### A search among crystals that contain indium for a chosen mean nearest-neighbour distance

The question was which of 9 crystals that contain indium has a mean nearest-neighbour distance of 2.519 Å, within 0.020 Å. The mean nearest-neighbour distance had to be calculated with PET-OMat-S in UPET 0.3.1 for one candidate at a time.

The known values of mean atomic mass for the candidates are these:

```
candidate,mean atomic mass (u)
Ga2In3As2P3 (Imm2),73
AlInAuAs3 (Cm),94
GaIn (Cmmm),92
InB4PN4 (R3m),25
ScAl6Ga3In2P12 (P1),42
GaIn2As2N (P3m1),77
Sc3InN (Pm-3m),53
InTlS2 (R-3m),96
InAgTeS (P1),96
```

For crystals that contain indium, earlier results indicate that the mean nearest-neighbour distance is mostly larger where the mean atomic mass is higher. The choice of candidates followed this.

The search began with Sc3InN, which gave 2.422 Å.

This value is too low. A higher mean atomic mass was called for, so I chose Ga2In3As2P3, at 73 u, which gave 2.523 Å.

This crystal is therefore the one sought, found after two runs.